Calculations with SevenNet-l3i5 in SevenNet are used to find, among 13 crystals that contain tin, a crystal whose elastic constant C33 equals 211.34 GPa to within 9.00 GPa. Only one candidate is calculated at a time.

The mean nearest-neighbour distance of each candidate, known from earlier calculations, is listed in the following table.

| candidate | mean nearest-neighbour distance (Å) |
|---|---|
| La2TiSnO6 (R-3) | 2.113 |
| Mg2SnPCl3 (P4/mmm) | 2.705 |
| NbSnPb2O6 (P4/mmm) | 2.224 |
| AuPdSnSb (P3m1) | 2.795 |
| CeSnO4 (I4_1/amd) | 2.021 |
| SiSnC2 (P6_3mc) | 1.970 |
| Zn3Sn2PbP6 (P-4m2) | 2.451 |
| ZrSnSe4 (P-4m2) | 2.709 |
| SrCaSn2O6 (P4/mmm) | 2.208 |
| Sn9C (I-4) | 2.574 |
| TiSn3S8 (R-3m) | 2.520 |
| MnSnO3 (R32) | 2.107 |
| CaSn2PbO6 (P4/mmm) | 2.210 |

For crystals that contain tin, a larger mean nearest-neighbour distance has been found in earlier results to go mostly with a lower elastic constant C33, and the selection was guided accordingly. The calculation for AuPdSnSb, chosen as the first candidate, gives 126.25 GPa. As the value falls short of the target, a candidate with a smaller mean nearest-neighbour distance is chosen, namely Sn9C (2.574 Å), which yields 55.08 GPa. The result for Sn9C moved away from the target, contrary to the rule of thumb, so the mean nearest-neighbour distance alone does not determine the outcome. The search is continued. A crystal with a smaller mean nearest-neighbour distance is required because the result lies below the target. La2TiSnO6, with a mean nearest-neighbour distance of 2.113 Å, is calculated next and gives 121.39 GPa. This result is too low, so a crystal with a smaller mean nearest-neighbour distance is taken next: SiSnC2, with a mean nearest-neighbour distance of 1.970 Å. It gives 345.75 GPa. A linear estimate from the two most recent results points to a mean nearest-neighbour distance of about 2.056 Å. The nearest remaining candidate is CeSnO4, with 2.021 Å, for which 249.09 GPa is obtained. A straight line through the last two results places the target at a mean nearest-neighbour distance of about 2.041 Å. Of the remaining candidates, MnSnO3 (2.107 Å) comes closest and gives 209.30 GPa. MnSnO3 meets the target with 209.30 GPa, after six runs.